The question is at which biaxial strain in the (0001) plane the band gap of BN (P6_3/mmc) reaches 5.010 eV. A tolerance of 0.010 eV is allowed. Calculations with HSE06@PBE in GPAW answer it. The crystal structures were relaxed beforehand with rev-vdW-DF2. We can run the calculation at -3, -2, -1 and 0 %, and at no other setting.

First run: at -1 %, the value is 4.916 eV. Too low. A single run cannot show the direction. The next run is at 0 %. It yields 4.837 eV. From the last two runs, a straight line gives about -2.2 %. We take -2 %, the nearest setting. It returns 5.005 eV. That lies within the tolerance. The search took three runs.